# Screening crystals that contain cadmium by formation energy

This entry searches 11 crystals that contain cadmium for one with a formation energy of -2.0175 eV/atom, allowing 0.0800 eV/atom. I calculate candidates in turn with MACE-MPA-0+D3(BJ), using MACE.

Earlier calculations already give the volume per atom for every candidate. These values are collected in the following table.

```
candidate    structure  volume per atom (Å³)
MgZnCd2Te4        P3m1                  33.0
Zn2CdSnO4         Imm2                  15.1
Zn3Cd2Se2S3        R3m                  23.0
Cd3Se2S         Cmc2_1                  27.7
MgTiCdSnO6          R3                  11.7
MgCdSe2           P3m1                  27.6
CdBiS2Br          C2/m                  24.7
Mg5CdO6           C2/m                  10.0
Zn4CdSe5         I-4m2                  23.9
Cd2TeSe            R3m                  31.9
CdSiO3            C2/m                  12.1
```

Earlier results for crystals that contain cadmium show that those with a larger volume per atom mostly have a higher formation energy. This guides the choice of the next candidate. The calculation for MgZnCd2Te4, the first candidate, gives -0.4619 eV/atom. Above target. The next choice is Zn2CdSnO4, with a smaller volume per atom of 15.1 Å³, giving -1.1767 eV/atom. That is too high, so the next candidate should have a smaller volume per atom: Mg5CdO6, with 10.0 Å³. It gives -2.6332 eV/atom. The last two results, on a straight line, call for a volume per atom near 12.2 Å³. CdSiO3 (C2/m) comes closest with 12.1 Å³ and gives -2.2235 eV/atom. Summary after four runs: the search found no crystal. With -2.0175 eV/atom as the target, the search rule and the results in hand place the wanted volume per atom between 12.1 Å³ and 15.1 Å³, and no remaining candidate has a value there. The closest result was -2.2235 eV/atom, for CdSiO3 (C2/m).